Screening crystals that contain tellurium by elastic constant C11

Goal of this workflow: among 15 crystals that contain tellurium, find one whose elastic constant C11 is within 3 GPa of 65 GPa. The candidates are calculated one at a time in UPET 0.3.1 at the PET-OMAD-S level.

Each candidate's volume per atom is known from previous calculations and is listed below.

```
candidate    structure  volume per atom (Å³)
TaCu3Te4         P-43m                 25.24
PtTe2        CdI2 type                 24.46
Mg2Zn2Te3Se        R3m                 28.80
Li2Zn3Te4        P-43m                 25.98
SrAgTeF         P4/nmm                 21.88
Ga2HgTe4           I-4                 31.24
HgCdTe2            R3m                 34.45
Ge2TeS            R-3m                 22.30
InCuTe2           P3m1                 29.63
Cd3TeSe2         P-3m1                 23.85
Zn6HgTe7           R3m                 28.90
ZnIn2Te4           I-4                 32.63
Cd8TeSe3S4        P3m1                 27.09
TlBiTe2           R-3m                 33.57
LiBiTe2           R-3m                 28.39
```

The search draws on a trend seen in earlier results for crystals that contain tellurium: a larger volume per atom mostly comes with a lower elastic constant C11.

First up is Ge2TeS. The calculation gives an elastic constant C11 of 113 GPa. Above target. Going to a larger volume per atom, we calculate Zn6HgTe7 (28.90 Å³) and get 78 GPa. The last two results, joined by a straight line, point to a volume per atom near 31.35 Å³. Running Ga2HgTe4, whose volume per atom of 31.24 Å³ is the nearest among those left, gives 41 GPa. Drawing a straight line through the two latest results, we expect the target near a volume per atom of 29.72 Å³. The closest remaining candidate is InCuTe2 (29.63 Å³), which gives 66 GPa. This is the crystal we were looking for, and the search ends here.